At what strain along [1-100] under uniaxial stress does the Fermi velocity of Si3C (R3m) come to 7.5 ×10⁵ m/s, within a tolerance of 0.1 ×10⁵ m/s? This is settled by calculations at the PBE level in VASP 6.6.1. Calculations are, however, available only at -4.5, -3, -1.5 and 0 %, so the answer must be drawn from these settings alone.

The first run, at 0 %, gives 6.4 ×10⁵ m/s.

At the extreme setting tried first, the value came out too low. This leaves only the settings on one side of it, and of these −1.5 % is the next to be tried, yielding 6.9 ×10⁵ m/s.

On a linear estimate, the target should be met at approximately −3.3 %. The closest setting on offer is −3 %, and there the result is 7.5 ×10⁵ m/s.

This agrees with the target of 7.5 ×10⁵ m/s to within the tolerance, and the search ends after three runs.